The aim was to find which of 13 crystals of three elements had a minimum direct gap of 4.90 eV, within 0.10 eV. The minimum direct gap was calculated for one candidate at a time with r2SCAN in the unnamed code. Earlier calculations had already given the mean nearest-neighbour distance for every candidate. These values are shown in the table.

| candidate | structure | mean nearest-neighbour distance (Å) |
|---|---|---|
| LiAlS2 | I-42d | 2.3047 |
| CaWO4 | I4_1/amd | 1.8729 |
| Na3NbSe4 | I-43m | 2.6553 |
| SiPN3 | Amm2 | 1.6601 |
| NbInO4 | P-4m2 | 2.0185 |
| MgHgTe2 | R3m | 2.8128 |
| Ca2Sc2O5 | Ima2 | 2.0619 |
| TlAgTe | Pnma | 2.9986 |
| Hf2N2O | C2/m | 2.1212 |
| BiPS4 | Cmcm | 2.1392 |
| ScTaO4 | Cmmm | 1.9963 |
| MgZn2Te3 | Cm | 2.6721 |
| Ga4SbAs3 | Cm | 2.4781 |

For crystals of three elements, earlier results indicated that the minimum direct gap was mostly smaller when the mean nearest-neighbour distance was larger. Candidates were picked on that basis.

For Na3NbSe4, the first candidate, the result was 1.58 eV. Since the value fell short of the target, CaWO4 was chosen for its smaller mean nearest-neighbour distance of 1.8729 Å. Its result was 4.92 eV. This crystal met the target, so the search stopped here.